The question is at which biaxial strain in the (0001) plane the strain normal to the plane of ZnBeS2 (P3m1) reaches −0.47 %, within 0.20 %. I approached it with PBE calculations in SIESTA. Runs are possible at -3, -1.5, +1.5 and +3 % and at no other settings.

At −3 %, the calculation gives 1.68 %. At this point the result is too high. It is known that a crystal that is stretched in a plane usually gets thinner across it, so the search moves to +1.5 %. This gives −0.51 %. That is close enough to the target of −0.47 %, and the search concludes after two runs.